Calculations with PW91 in VASP 6.6.1 are used to find at which share of Ga replaced by Al the mean nearest-neighbour distance of Ga3InO6 (R3) comes to 1.9392 Å, within 0.0050 Å. Runs are possible only at 0, 33.3, 66.7 and 100 %.

The first run, at 66.7 %, gives 1.9245 Å. Too low. A second run at 0 % is needed to see the trend. It gives 1.9763 Å.

A linear estimate from the last two runs puts the target near 48 %. We run at 33.3 %, the closest setting, and get 1.9490 Å. 33.3 % and 66.7 % are neighbours, and the target of 1.9392 Å falls between their results. Neither is within the tolerance. No setting meets the target. The nearest result is 1.9490 Å, from 33.3 %. Linear interpolation puts the target at about 47 %.